### Finding a crystal with a chosen maximum zone-centre phonon frequency without LO shift among crystals of two elements

We search 10 crystals of two elements for a maximum zone-centre phonon frequency without LO shift of 148.4 cm⁻¹. The tolerance is 10.0 cm⁻¹. Candidates are calculated one at a time with PBE in the unnamed code.

Previous calculations already give one property for each candidate. That property is the volume per atom. The table shows it.

```
candidate,structure,volume per atom (Å³)
La3In,Cu3Au type,32.74
Ni2Pt,I4/mmm,12.65
HfMn,WC type,18.26
CaTl,CsCl type,29.70
MgAu3,P6_3/mmc,17.79
ZnIn,WC type,22.26
Si3C,P-4m2,14.87
MgS,P3m1,23.12
Si7Ge,Pmm2,20.81
NaSb,Fd-3m,28.26
```

We know something from earlier results. In crystals of two elements, the maximum zone-centre phonon frequency without LO shift is mostly lower when the volume per atom is larger. The search uses this.

The first candidate is CaTl. Its maximum zone-centre phonon frequency without LO shift comes out as 123.8 cm⁻¹. We are below the target. We pick a crystal with a smaller volume per atom. That is NaSb, with 28.26 Å³, and it gives 143.6 cm⁻¹. This is the crystal we wanted. No further candidates are needed.